## Looking among crystals that contain selenium for one with a given minimum direct gap

Here the task is to pick, out of 11 crystals that contain selenium, one whose minimum direct gap is 0.5 eV, within 0.1 eV. Each candidate is run separately with G0W0@PBE in VASP. Before these runs, all structures were relaxed with PBEsol.

Already known for every crystal is the mean atomic mass, given in the table below.

```
candidate	structure	mean atomic mass (u)
Cd2SeS	R3m	83.96
NaNbSe2	P6_3/mmc	68.46
NaInSe2	R-3m	73.94
Mg3HgSe2S2	P3m1	61.95
Zn3SeS2	P3m1	56.54
NbCu3Se4	P-43m	74.93
MgSe	wurtzite	51.64
OsSe2	Pnnm	116.06
BeSe	zinc blende	43.99
ZrHfPb2Se6	Cm	115.79
MgHgSe2	P3m1	95.71
```

For crystals that contain selenium, earlier results suggest that a higher mean atomic mass usually comes with a smaller minimum direct gap, so the choice follows that trend. Starting with BeSe, the result is 5.8 eV. That is too high, so a crystal with a higher mean atomic mass comes next: OsSe2, whose mean atomic mass is 116.06 u. It gives 0.6 eV. Close enough: this is the crystal that was wanted.